Which of 10 crystals of space group R3m that contain nitrogen has a Fermi velocity of 5.13 ×10⁵ m/s, within 0.09 ×10⁵ m/s? The Fermi velocity is calculated with PBEsol in SIESTA 5.4.2, one candidate at a time.

The table lists the volume per atom of the candidates, as obtained in earlier calculations.

| candidate | volume per atom (Å³) |
|---|---|
| VWCN | 9.665 |
| GaInSbN | 21.814 |
| BSbN2 | 10.787 |
| NbMoCN | 10.667 |
| TaWCN | 10.704 |
| HfTiCN | 10.811 |
| TiVCN | 9.145 |
| TiNbCN | 10.277 |
| ZrNbCN | 11.540 |
| ZrVCN | 10.469 |

Among crystals of space group R3m that contain nitrogen, those with a larger volume per atom have mostly had a higher Fermi velocity in earlier results, and the search uses this as a guide.

Candidate 1 is ZrVCN, and the result is 4.10 ×10⁵ m/s. With the result too low, the search turns to a larger volume per atom. ZrNbCN, with 11.540 Å³, gives 6.75 ×10⁵ m/s. Linear estimation from the last two results places the target near a volume per atom of 10.885 Å³. The closest remaining candidate is HfTiCN, at 10.811 Å³, which gives 6.76 ×10⁵ m/s. The result for HfTiCN moved away from the target, contrary to the working rule, so the volume per atom does not determine the outcome alone. The search continues. With the result too high, the search turns to a smaller volume per atom. TaWCN, with 10.704 Å³, gives 6.67 ×10⁵ m/s. This is above the target, so the next candidate has a smaller volume per atom: NbMoCN, with a volume per atom of 10.667 Å³. It gives 5.16 ×10⁵ m/s. This crystal therefore meets the criterion, and the search stops after five runs.